VASP 6.6.1 calculations with PBEsol guide the search. The target is a band gap of 1.65 eV for GeO2 (rutile), within 0.02 eV. We vary the pressure. Only a fixed set of settings is available: 0, 1.5, 3 and 6 GPa.

At 0 GPa the calculation gives 1.56 eV.

With the first run placed at the extreme end of the range and its result too low, the search could only move in one direction. 1.5 GPa was therefore tried next, giving 1.64 eV.

This lies within the tolerance of the target, so the search ends.